A chosen lattice parameter c for Se2C (rutile), reached by varying the pressure

The aim is to find the pressure at which Se2C (rutile) has a lattice parameter c of 5.6260 Å, to within 0.0200 Å. The runs use rVV10 in Quantum ESPRESSO. Keep in mind that runs are restricted to 0, 1.5, 3, 4.5 and 6 GPa.

We start at 0 GPa and get 5.7690 Å.

The value so far is too high. Since pressure usually shortens the lattice parameters, the next setting to try is 1.5 GPa. It gives 5.7196 Å.

The last two runs, joined by a straight line, point to about 4.3 GPa. So the next run is at 4.5 GPa, the nearest setting available, and it gives 5.5345 Å.

Going by a straight line through the last two results, the target should be near 3.0 GPa. At 3 GPa, the nearest setting, we get 5.6201 Å.

This meets the target, and we stop.

All runs described above, in the order they were made:

| pressure (GPa) | c (Å) |
|---|---|
| 0 | 5.7690 |
| 1.5 | 5.7196 |
| 4.5 | 5.5345 |
| 3 | 5.6201 |